Here we search 10 crystals of space group P6_3/mmc for a maximum zone-centre phonon frequency without LO shift of 766.5 cm⁻¹, allowing 20.0 cm⁻¹ either way. Every calculation is a WC run in SIESTA 5.4.2, made for one candidate before moving on. For each candidate the volume per atom has been calculated before, and the values are listed in the table.

```
candidate  volume per atom (Å³)
LaCuO2                    17.80
Na2MgSn                   27.65
NaAgAs                    19.15
BaTiTe3                   30.99
InAu2                     18.66
GaCuO2                    11.08
Si                        20.37
ScHfSi                    18.13
NaAuAs                    22.35
BaInBi                    36.67
```

In earlier results for crystals of space group P6_3/mmc, those with a larger volume per atom have mostly had a lower maximum zone-centre phonon frequency without LO shift, so we choose candidates with this in mind.

For the first candidate, LaCuO2, we obtain a maximum zone-centre phonon frequency without LO shift of 700.1 cm⁻¹.

To bring the value up, we move to GaCuO2, whose volume per atom of 11.08 Å³ is smaller. Its result is 755.0 cm⁻¹.

This is the crystal that meets the target of 766.5 cm⁻¹, and we stop after two runs.